Among 10 crystals of the CsCl type, which one has a volume per atom of 22.867 Å³ to within 0.600 Å³? I find out by calculating candidates one by one with PBE+D3, in CP2K. The table below gives the known mean atomic mass of all candidates.

| candidate | mean atomic mass (u) |
|---|---|
| PbBi | 208.09 |
| InCu | 89.18 |
| SrHg | 144.11 |
| LiCl | 21.20 |
| LiPb | 107.07 |
| SrTl | 146.00 |
| CaCd | 76.24 |
| LiAg | 57.41 |
| CaHg | 120.33 |
| CdAg | 110.14 |

The choice is guided by a trend seen earlier for crystals of the CsCl type. Where the mean atomic mass is higher, the volume per atom is mostly larger as well.

CaHg comes first and gives 26.275 Å³.

Too high. I therefore pick InCu, whose mean atomic mass is lower at 89.18 u, and obtain 17.301 Å³.

The linear estimate through the last two points is a mean atomic mass of 108.50 u. The nearest candidate still open is LiPb, with 107.07 u. The result is 22.482 Å³.

So LiPb is the answer, with 22.482 Å³, found in three runs.